At which strain along [001] under uniaxial stress does the transverse strain of Zn3Ni3Au2 (P-4m2) come to 0.63 %, within 0.06 %? We answer this with PBEsol calculations in VASP. The available settings are limited to -1.5, -0.75, +0.75 and +1.5 %.

At -0.75 %, the first run gives 0.31 %.

The value so far is too low. Since a crystal that is stretched in one direction usually shrinks across it, the next run used -1.5 %, which gave 0.61 %.

The target, 0.63 %, is met within tolerance. Search complete.